# A crystal with a set electronic permittivity, chosen from crystals that contain oxygen

Which of 9 crystals that contain oxygen has an electronic permittivity of 5.09, within 0.10? The electronic permittivity is calculated with PBEsol+U in VASP, one candidate at a time. The crystal structures had been relaxed with r2SCAN before these calculations.

The following table lists the band gap of each candidate, taken from earlier calculations.

```
candidate	structure	band gap (eV)
Ba2TiSnO6	Fm-3m	2.91
Na4WMoO8	F-43m	4.77
SrZn2O3	Immm	1.81
Ba2HfTiO6	Fm-3m	2.68
SrTiO3	cubic perovskite	2.34
BaTiO3	Amm2	2.69
BaTiO3	P4mm	2.17
Na2WO4	spinel	5.03
VGa3O7	R3m	3.61
```

Since earlier results for crystals that contain oxygen show that those with a larger band gap mostly have a lower electronic permittivity, the band gap of each candidate offered a guide to where its electronic permittivity would lie.

1. The search starts with Na4WMoO8, which gives an electronic permittivity of 2.90.
2. The result is too low. Turning to a smaller band gap, the next candidate is BaTiO3 (Amm2) (2.69 eV), which gives 5.44.
3. The last two results, joined by a straight line, point to a band gap of about 2.98 eV. Running Ba2TiSnO6 (2.91 eV), the nearest remaining, gives 5.11.

This matches the target of 5.09, so the search stops with this crystal.